Problem: at which thickness of a film with (0001) faces does the mean nearest-neighbour distance of TiC (P6_3/mmc) reach 1.9876 Å, to within 0.0040 Å? We answer this with PET-OMAD-S calculations in UPET. Keep in mind that calculations are available only at 4.3, 8.6, 12.9 and 17.2 Å, so the answer has to be one of these settings.

We start at 17.2 Å and obtain 2.0698 Å. Result of the first run, at an extreme setting: too high. Settings on one side are therefore excluded, and 12.9 Å is run next. It gives 2.0661 Å. We moved in the right direction but fell short, so the next run is at 8.6 Å, further on. It gives 2.0561 Å. The last step went the right way but not far enough, so we go further, to 4.3 Å. This gives 1.9863 Å. The result lies within the tolerance, and we are done.